Among 12 films that contain indium, the target is an ionisation energy of 5.355 eV to within 0.070 eV. Calculations use PBE+D3 in CP2K 2026.2 and treat one candidate at a time. All calculations used structures relaxed beforehand with PBEsol.

For each candidate, the band gap is known from earlier calculations:

| candidate | crystal structure | film | band gap (eV) |
|---|---|---|---|
| GaInO3(0001) | R-3 | 14.1 Å | 1.8 |
| In2O3(0001) | R-3c | 7.3 Å | 1.7 |
| GaIn4As3P2(11-20) | R3m | 6.3 Å | 0.5 |
| Al4InP5(11-20) | R3m | 7.8 Å | 1.4 |
| InAlN2(11-20) | P3m1 | 8.3 Å | 1.1 |
| Ga2In3As2P3(11-20) | R3m | 4.1 Å | 1.7 |
| In3Sb2As(10-10) | – | 12 Å, As at the surface | 0.6 |
| AlInCu2O4(11-20) | P-3m1 | 7.7 Å | 0.2 |
| Al2InP3(11-20) | P3m1 | 5.9 Å | 0.6 |
| AlInCdO4(11-20) | R3m | 6.6 Å | 1.4 |
| GaInSb2(11-20) | P3m1 | 8.9 Å | 0.9 |
| In3BiSb2(10-10) | – | 12 Å, Bi at the surface | 0.4 |

Among films that contain indium, a larger band gap has mostly gone with a higher ionisation energy in earlier results, and the search uses this as a guide.

Candidate 1, GaInSb2(11-20), yields 4.676 eV. Since the value is below the target, the next candidate has a larger band gap: Al4InP5(11-20) at 1.4 eV, giving 5.727 eV. Joining the last two results by a straight line gives a band gap of roughly 1.2 eV. Among those left, InAlN2(11-20) is nearest at 1.1 eV. It yields 5.307 eV. The search therefore ends: this is the crystal sought.